## Tuning the lattice parameter b of LiAuO (Fddd) by pressure

I need the pressure at which LiAuO (Fddd) has a lattice parameter b of 7.360 Å, with a tolerance of 0.050 Å. To find it I ran r2SCAN calculations in the unnamed plane-wave code at several settings. The settings open to me are 0, 5, 10, 15 and 20 GPa. Nothing in between can be run.

A first calculation at 5 GPa yields 8.055 Å.

It is known that pressure usually shortens the lattice parameters. The value I have is too high, so I stepped to 15 GPa on the appropriate side and obtained 7.553 Å.

A linear estimate from the last two points puts the target near 18.8 GPa. I ran the closest setting, 20 GPa, and got 7.358 Å.

That is within tolerance, so I stopped there.